# A search over strain along [100] under uniaxial stress for a chosen density of Ba2TiSnO6 (P4/mmm)

To find the strain along [100] under uniaxial stress at which Ba2TiSnO6 (P4/mmm) had a density of 6.61 g/cm³, within 0.01 g/cm³, a series of rigid-ion Morse calculations was run in LAMMPS 22 Jul 2025. Only the settings 0, +1, +2 and +3 % were available for the runs.

The first run, at 0 %, gave 6.64 g/cm³. At this stage the result was too high. It is known that stretching a crystal usually lowers its density, so the search moved to +2 %. There the value was 6.58 g/cm³. A straight line through the last two runs reached the target at about +1.0 %. The nearest available setting was +1 %, which gave 6.61 g/cm³. With 6.61 g/cm³ at +1 %, the target was met, after three runs.